### Search of crystals of three elements for a wanted maximum zone-centre phonon frequency without LO shift

Among 12 crystals of three elements, which one reaches a maximum zone-centre phonon frequency without LO shift of 166.73 cm⁻¹, within 10.00 cm⁻¹? Candidates are calculated one by one with PET-OMat-S in UPET. Earlier calculations give the mean nearest-neighbour distance of every candidate, listed below.

<table>
<tr><th>candidate</th><th>mean nearest-neighbour distance (Å)</th></tr>
<tr><td>Ti2CuMo (Heusler)</td><td>2.696</td></tr>
<tr><td>NiCu5Sn2 (Amm2)</td><td>2.606</td></tr>
<tr><td>Co6NiAg (P-6m2)</td><td>2.483</td></tr>
<tr><td>Al2Ni7Ge2 (P-6m2)</td><td>2.371</td></tr>
<tr><td>TlBiS2 (R-3m)</td><td>2.952</td></tr>
<tr><td>Rb4AgCl5 (Immm)</td><td>3.127</td></tr>
<tr><td>Al6CuIr (P-6m2)</td><td>2.518</td></tr>
<tr><td>Sc2AlN3 (Cmcm)</td><td>2.097</td></tr>
<tr><td>Mn2FeNi (P2/m)</td><td>2.498</td></tr>
<tr><td>W2MoSi6 (Fmmm)</td><td>2.608</td></tr>
<tr><td>NiPdGe (Pmn2_1)</td><td>2.443</td></tr>
<tr><td>ZrAlC2 (R-3m)</td><td>2.240</td></tr>
</table>

For crystals of three elements, earlier results suggest that a larger mean nearest-neighbour distance usually comes with a lower maximum zone-centre phonon frequency without LO shift, so the choice follows that trend.

For Ti2CuMo, the first candidate, the calculation gives 236.38 cm⁻¹. With the last result too high, TlBiS2 follows (mean nearest-neighbour distance 2.952 Å, which is larger), and it gives 235.88 cm⁻¹. To bring the value down, Rb4AgCl5 is next, as its mean nearest-neighbour distance is larger (3.127 Å). The result is 166.46 cm⁻¹. With that, the search is over, since this crystal meets the target within tolerance.